For MnCrTe2 (P-3m1), the density of states near the Fermi level is to be brought to 0.716 states/eV per atom, within 0.008 states/eV per atom, by varying the thickness of a film with (10-10) faces. Calculations with PBEsol in VASP 6.6.1 supply the values. Runs can be performed at 3.5, 7.1, 10.6 and 14.2 Å and at no other settings.

The search begins at 10.6 Å, which gives 0.569 states/eV per atom. A second point is needed, as the first is too low and says nothing about the trend. At 14.2 Å the value is 0.567 states/eV per atom. The change was in the wrong direction. A run at 7.1 Å, on the other side, gives 0.615 states/eV per atom. Since the last change fell short of the target, the search goes further, to 3.5 Å. It yields 0.721 states/eV per atom. The search ends here, after four runs. The result is within the tolerance.